The task is to identify which of 10 point defects in crystals that contain niobium has a substitution energy of -0.8 eV within 0.2 eV. Candidates are calculated one after another with PBE, using VASP 6.6.1. The following table lists the change in volume per atom of the candidates as determined in earlier calculations.

<table>
<tr><th>candidate</th><th>crystal structure</th><th>defect</th><th>change in volume (%)</th></tr>
<tr><td>Ti2NbCN2</td><td>P3m1</td><td>Se-doped, cell of 24 atoms</td><td>5.87</td></tr>
<tr><td>NbMnO4</td><td>Cmmm</td><td>Ti-doped, cell of 24 atoms</td><td>-1.54</td></tr>
<tr><td>Ti3NbAl2C2</td><td>P3m1</td><td>Cl-doped, cell of 32 atoms</td><td>1.67</td></tr>
<tr><td>TaNb3</td><td>Fm-3m</td><td>Zr-doped, cell of 32 atoms</td><td>0.64</td></tr>
<tr><td>Nb</td><td>bcc</td><td>W-doped, cell of 32 atoms</td><td>-0.44</td></tr>
<tr><td>LiNbO3</td><td>R-3</td><td>Cd-doped, cell of 40 atoms</td><td>2.71</td></tr>
<tr><td>TaNbAsP</td><td>Pc</td><td>Mo-doped, cell of 32 atoms</td><td>-0.55</td></tr>
<tr><td>TiNbSi2</td><td>Immm</td><td>Ta-doped, cell of 32 atoms</td><td>-0.02</td></tr>
<tr><td>NbAl6Mo</td><td>P4/mmm</td><td>Si-doped, cell of 32 atoms</td><td>-0.11</td></tr>
<tr><td>KNbSe2</td><td>P6_3/mmc</td><td>As-doped, −2% biaxial strain in the (0001) plane, cell of 32 atoms</td><td>0.21</td></tr>
</table>

Among point defects in crystals that contain niobium, earlier results indicate that the substitution energy is mostly higher where the change in volume per atom is larger. This trend was used in selecting candidates. Starting with Ti-doped NbMnO4, a value of -3.7 eV is obtained. As the value falls short of the target, a candidate with a larger change in volume per atom is chosen, namely Cl-doped Ti3NbAl2C2 (1.67 %), which yields 1.6 eV. From a linear estimate, a change in volume per atom of about 0.22 % is expected to give the target. The calculation is therefore performed for As-doped KNbSe2 (0.21 %), the closest remaining candidate, giving 1.3 eV. A crystal with a smaller change in volume per atom is required because the result lies above the target. Mo-doped TaNbAsP, with a change in volume per atom of -0.55 %, is calculated next and gives 1.0 eV. A change in volume per atom between -1.54 % and -0.55 % is indicated by the search rule together with the results obtained so far. Since no untried candidate has a change in volume per atom within these bounds, no further calculations were carried out. The closest result, 1.0 eV, was obtained for Mo-doped TaNbAsP.